Here the goal is a density of states near the Fermi level of 0.763 states/eV per atom, to within 0.040 states/eV per atom, among 14 crystals of space group F-43m. I did the calculations one by one with revTPSS in VASP. Before these calculations, the geometries had already been relaxed with PBEsol.

The table below gives the known mean atomic mass of each candidate.

| candidate | mean atomic mass (u) |
|---|---|
| CaLiAlHg | 69 |
| BaInCuH6 | 36 |
| MnCoNiGe | 61 |
| AlAgPtRu | 108 |
| CeZrNi4 | 78 |
| BaAlCuH6 | 26 |
| Cu2AgSn | 88 |
| BaNbPt4 | 168 |
| MnNiRhGe | 72 |
| MnInNiAu | 106 |
| CaLiAlAg | 45 |
| Fe2NiSi | 50 |
| MnInNiIr | 105 |
| MnInNiPt | 106 |

Among crystals of space group F-43m, a higher mean atomic mass has mostly gone with a higher density of states near the Fermi level in earlier results. I relied on that when picking candidates.

First I calculated BaNbPt4 and got 1.162 states/eV per atom. Since the value is too high, the next choice is AlAgPtRu, whose mean atomic mass is lower at 108 u. The result is 0.907 states/eV per atom. A straight line through the last two results puts the target at a mean atomic mass of about 74 u. Of the candidates left, MnNiRhGe comes nearest with 72 u, and it gives 0.772 states/eV per atom. So this is the crystal I was looking for.